### Selection by formation energy within a set of crystals that contain silicon

To determine which of 11 crystals that contain silicon has a formation energy of -1.74 eV/atom (tolerance 0.10 eV/atom), successive PBE calculations were performed in VASP, one candidate at a time. The table below gives the mean nearest-neighbour distance of every candidate as known from previous calculations.

```
candidate        structure  mean nearest-neighbour distance (Å)
Zr3Si3N8                C2                                1.810
NiSi           zinc blende                                2.230
SiGe2SnO8               P3                                1.715
Mg3ZnSi2Ge2N8           P1                                1.868
Si2SnO6               C222                                1.661
PdPt3SiGe3            I4mm                                2.523
Ru4Si3Ge                Pm                                2.461
Ti7NiSi8                Cm                                2.465
MgSi2GeN4              I-4                                1.881
LaTaSi2O8              I-4                                1.758
SiGe2Pb              I-42d                                2.523
```

Among crystals that contain silicon, earlier results show that a larger mean nearest-neighbour distance generally goes with a higher formation energy. This trend guided the choice of candidates. For the first candidate, MgSi2GeN4, the calculation gave -0.63 eV/atom. With the result above the target, the search moved to SiGe2SnO8, whose mean nearest-neighbour distance is smaller at 1.715 Å, and obtained -1.81 eV/atom. This crystal thus satisfies the target of -1.74 eV/atom and concludes the search.